Screening of crystals of two elements for a target maximum zone-centre phonon frequency without LO shift

The task is to find, among 16 crystals of two elements, one whose maximum zone-centre phonon frequency without LO shift equals 819.04 cm⁻¹ within 20.00 cm⁻¹. Each candidate is calculated in turn with VASP at the vdW-DF-cx level.

Earlier calculations have given the mean nearest-neighbour distance for every candidate. These values are collected below.

| candidate | mean nearest-neighbour distance (Å) |
|---|---|
| GaAs (zinc blende) | 2.459 |
| AlFe (CsCl type) | 2.471 |
| RuMo (WC type) | 2.713 |
| SiGe (wurtzite) | 2.412 |
| Ti3Cu (Cu3Au type) | 2.776 |
| InTe (rock salt) | 3.093 |
| ZrS2 (CdI2 type) | 2.558 |
| HfB2 (P6/mmm) | 2.043 |
| HgSe (zinc blende) | 2.674 |
| SiSn (wurtzite) | 2.605 |
| AlCo (CsCl type) | 2.450 |
| InN (wurtzite) | 2.163 |
| ZrRu (CsCl type) | 2.804 |
| AlNi (CsCl type) | 2.486 |
| FePd (CsCl type) | 2.602 |
| TaRu (CsCl type) | 2.724 |

Earlier results for crystals of two elements show that a larger mean nearest-neighbour distance mostly goes with a lower maximum zone-centre phonon frequency without LO shift. This is used to guide the choice of candidates.

1. The first candidate is SiGe, and its maximum zone-centre phonon frequency without LO shift comes out as 402.83 cm⁻¹.
2. Too low a value calls for a smaller mean nearest-neighbour distance, and HfB2, with 2.043 Å, is calculated next, yielding 818.00 cm⁻¹.

This is the crystal that was sought, and the search ends after two runs.